## Progress on adjusting shear strain between [001] and [010] to bring the maximum zone-centre phonon frequency without LO shift of Al4As3P (Amm2) to a target value

At which shear strain between [001] and [010] does Al4As3P (Amm2) reach a maximum zone-centre phonon frequency without LO shift of 404.24 cm⁻¹, within 0.70 cm⁻¹? We settle this with PBEsol calculations done in VASP 6.6.1. We can run the calculation at 0, +1.8, +3.6 and +5.4 %, but not at settings between these values.

Our first calculation was done at +3.6 %. It gives 406.23 cm⁻¹. The value is above the target. With only one point we cannot yet see the direction, so the next run was at +5.4 %, giving 409.70 cm⁻¹. Taking a straight line through the last two runs, we expect the target near +2.6 %. The run at +1.8 %, the nearest setting available, gives 402.71 cm⁻¹. Settings +1.8 % and +3.6 % sit next to each other and their results enclose the target of 404.24 cm⁻¹. Neither is close enough to count. The nearer one is +1.8 %, which gave 402.71 cm⁻¹. Drawing a straight line between the two results, the target would be met at roughly +2.6 %.